Locating a target volume per atom within crystals that contain gallium

rev-vdW-DF2 calculations in VASP 6.6.1 are used to identify, among 11 crystals that contain gallium, a crystal whose volume per atom equals 26.2 Å³ within 0.6 Å³. One candidate is calculated at a time. For every candidate, the mean atomic mass is already available and is listed below.

```
candidate          mean atomic mass (u)
GaInSe2 (I4/mcm)                  85.62
GaInBN3 (Cmcm)                    39.56
GaB4As2N3 (Cm)                    30.48
ZnGa2S4 (I-4)                     47.58
GaB3N4 (C2/m)                     19.77
Ga3Sb3As4P2 (Cm)                  78.01
Ga3InSe4 (Cm)                     79.98
GaB2PN2 (Cm)                      25.06
GaBN2 (Aem2)                      27.14
BaGaCuP2 (I-4m2)                  66.51
Sc2GaC (P6_3/mmc)                 42.91
```

The choice of candidates is guided by earlier results for crystals that contain gallium, in which those with a higher mean atomic mass mostly show a larger volume per atom.

GaB4As2N3 is calculated first and gives 13.5 Å³. The value falls short of the target, so a candidate with a higher mean atomic mass is chosen. For Ga3InSe4 (79.98 u), 26.2 Å³ is obtained. This result is within the tolerance, so this crystal was identified as the one sought.